### A target density among crystals of space group Cmmm that contain germanium

Sought: a crystal among 9 crystals of space group Cmmm that contain germanium with a density of 7.612 g/cm³, to within 0.200 g/cm³. Calculations use MACE-MPA-0 in MACE 0.3.16, one candidate after another.

The known mean atomic masses of the candidates are listed below.

```
candidate     mean atomic mass (u)
Pd2Ru3Si3Ge2                    75
GeSn3O8                         46
HfSiGeSnO8                      44
Cr3Ge                           57
WSiGe                           95
TiGeO4                          31
TiNbGe2                         72
CeNi4Ge                         75
GeSnS4                          53
```

Earlier results for crystals of space group Cmmm that contain germanium show that those with a higher mean atomic mass mostly have a higher density, and this guides the choice.

The first calculation, for GeSn3O8, gives 6.522 g/cm³.

Too low, so the search moves to a higher mean atomic mass. Cr3Ge, at 57 u, gives 7.655 g/cm³.

It is therefore the crystal that was sought, and no further candidates need checking.